# What biaxial strain in the (0001) plane gives SiC (P6_3mc) the in-plane stress we are after

You wanted to know what biaxial strain in the (0001) plane brings the in-plane stress of SiC (P6_3mc) to 11.6 GPa, give or take 1.0 GPa. I ran PBEsol calculations in Quantum ESPRESSO to find out. The set-up only allows runs at -2, -1, +1 and +2 %, so I can't check any intermediate values.

The first run, at +1 %, gave 5.9 GPa.

Because more stretching needs more tensile stress, a value that is too low tells you which side of the range to search. I therefore went to +2 % and got 11.2 GPa. This meets the target of 11.6 GPa. The answer is therefore +2 %, with 11.2 GPa, found in two runs.